Target: lattice parameter a of SrO (rock salt) equal to 5.1778 Å, tolerance 0.0030 Å. Variable: share of Sr replaced by Pb. Method: PBEsol. Program: the unnamed code. Runs are available only at the following settings: 0, 25, 50, 75 and 100 %.

Run 1, at 0 %: 5.1224 Å. The initial run, at the outermost available setting, gave a value that is too low. One side of the range is left. 25 % is tried next and yields 5.1335 Å. The change was in the right direction but too small. Continuing to 75 % gives 5.1643 Å. The last two results, joined by a straight line, put the target near 97 %. The run is made at 100 %, the closest available setting, and gives 5.1778 Å. This value lies within the tolerance around the target of 5.1778 Å, so the search stops here.